### Finding the strain along [010] under uniaxial stress that gives TiSi (Cmmm) a chosen volume per atom

The goal here is to find the strain along [010] under uniaxial stress at which TiSi (Cmmm) has a volume per atom of 14.618 Å³, within 0.010 Å³. We answer this with PBE, using the unnamed code. The runs can only be made at the following settings: -1, 0, +1 and +2 %.

The search begins with a run at +2 %, which gives 14.752 Å³. At this point the value is too high. It is known that stretching a crystal usually gives it more volume, so the search moves to +1 %. The result there is 14.683 Å³. A straight line through the last two runs reaches the target at about +0.1 %. The nearest available setting is 0 %, which gives 14.617 Å³. That is close enough to 14.618 Å³, and no further runs are needed.